Screening silicon-doped crystals by maximum gap near the Fermi level

Task: among 8 silicon-doped crystals, find one with a maximum gap near the Fermi level of 3.342 eV to within 0.100 eV. Candidates are calculated one after another with PBEsol in Quantum ESPRESSO. The table below gives the distance to the site's neighbours of each candidate, taken from earlier calculations.

```
candidate  crystal structure                                                             defect  mean distance to neighbours (Å)
AlP                     Imm2  Si-doped, −1% biaxial strain in the (110) plane, cell of 32 atoms                            2.404
Al5BN6                    R3                                         Si-doped, cell of 48 atoms                            1.775
GaN              zinc blende                                         Si-doped, cell of 32 atoms                            1.785
CsAlO2              I4_1/amd  Si-doped, −1% biaxial strain in the (001) plane, cell of 32 atoms                            1.645
LiNbO2              P6_3/mmc                                         Si-doped, cell of 32 atoms                            2.572
SrAlSnH                 P3m1                                         Si-doped, cell of 36 atoms                            2.488
AlGaInP3                Imm2                                         Si-doped, cell of 30 atoms                            2.477
Sc2GaN3                P-3m1                                         Si-doped, cell of 24 atoms                            2.016
```

Earlier results for silicon-doped crystals show that those with a larger distance to the site's neighbours mostly have a smaller maximum gap near the Fermi level, which helps pick the next candidate. The first run is Si-doped GaN, giving 1.808 eV. That falls short. Trying a smaller distance to the site's neighbours with Si-doped CsAlO2 (1.645 Å) gives 4.408 eV. Going by a linear estimate, the target sits at a distance to the site's neighbours of about 1.702 Å. We ran Si-doped Al5BN6 (1.775 Å), the closest left, and got 4.154 eV. Search closed after three runs without a hit. Going by the results so far and the rule we used to steer the search, the crystal we want should have a distance to the site's neighbours between 1.775 Å and 1.785 Å, but none of the remaining candidates falls in that window. The closest was Si-doped Al5BN6, at 4.154 eV.